# Finding a match in effective electron mass among crystals of three elements

Here's a search through 9 crystals of three elements for an effective electron mass of 0.261 mₑ (tolerance 0.010 mₑ). Each effective electron mass is an SCAN calculation in VASP 6.6.1, done one candidate at a time. Earlier calculations give the following band gap for the candidates:

```
candidate          band gap (eV)
Nb2Pb4O9 (P-3m1)            2.60
MgSb2O6 (P-42_1m)           0.67
Si3GeO8 (C2)                5.42
TiSnO4 (Cc)                 4.40
Ca4TeS3 (Pm-3m)             2.49
HfSn3O8 (P-42m)             2.44
KMnSb (P4/nmm)              1.07
CsLi2Sb (Heusler)           1.04
CsHF2 (I4/mcm)              7.27
```

Looking at earlier results for crystals of three elements, those with a larger band gap tend to have a larger effective electron mass. I used that to pick candidates.

The first candidate is Nb2Pb4O9, and its effective electron mass comes out at 0.519 mₑ. That's above the target. Next is HfSn3O8, whose band gap is smaller at 2.44 eV, and it gives 0.255 mₑ. So the answer is HfSn3O8, with 0.255 mₑ (0.261 mₑ wanted), found after two runs.